Goal: among 11 crystals of space group Fdd2, find one whose density is 10.180 g/cm³ within 0.300 g/cm³. Method: MACE-MPA-0 calculations in MACE, one candidate after another. The table below lists the mean atomic mass of each candidate, which is already known.

```
candidate	mean atomic mass (u)
TaNbN2	75
ZrHfN2	74
WSb2	142
CoAg	83
RbPH2O4	23
WMo3N4	66
MoSiGe	66
Au2Se3	126
RbKPd3Te4	106
Sc2O3	28
LiMnPO4	22
```

To decide which candidate to try, we use what is known about crystals of space group Fdd2. Earlier results show that those with a higher mean atomic mass mostly have a higher density.

The first candidate is CoAg. Its density comes out as 9.474 g/cm³. To raise the result, we choose a higher mean atomic mass. The candidate RbKPd3Te4 (106 u) gives 5.625 g/cm³. Against the expected tendency, RbKPd3Te4 moved the result away from the target. The mean atomic mass alone does not determine the outcome. The search goes on. To raise the result, we choose a higher mean atomic mass. The candidate WSb2 (142 u) gives 10.071 g/cm³. No further crystals need to be checked, because this result is within the tolerance. This crystal is the one that was looked for.